## Finding the pressure that gives InCuAg2 (P3m1) the density we want

Which pressure gives InCuAg2 (P3m1) a density of 10.0 g/cm³, to within 0.1 g/cm³? We find out by calculating with PBEsol in VASP. We can only run calculations at 0, 4, 8, 12 and 16 GPa, so those are the settings we have to work with.

Our first try is at 12 GPa, and it comes out at 10.6 g/cm³.

Right now we are too high. Here the physics helps: pressure raises the density. That points us to 8 GPa, which gives 10.4 g/cm³.

We take a linear estimate through the last two runs: about 0.0 GPa. The nearest available setting, 0 GPa, gives 9.7 g/cm³.

The linear estimate from the last two runs puts the target at about 3.4 GPa. So we go to 4 GPa, the nearest setting we have, which gives 10.0 g/cm³.

We now hit 10.0 g/cm³ within the tolerance, which finishes the search after four runs.